The aim here is to find the pressure at which the density of Ge3C (P3m1) reaches 6.164 g/cm³, within 0.030 g/cm³. This is done with calculations using LDA in VASP. Only a fixed set of settings is available for the runs, namely 0, 4, 8 and 12 GPa.

The value at 0 GPa, the first setting tried, is 5.755 g/cm³. The current result is too low. From physics it is known that pressure raises the density. Following this, the next run used 8 GPa and gave 6.181 g/cm³. Since this lies within the tolerance, no further runs are needed.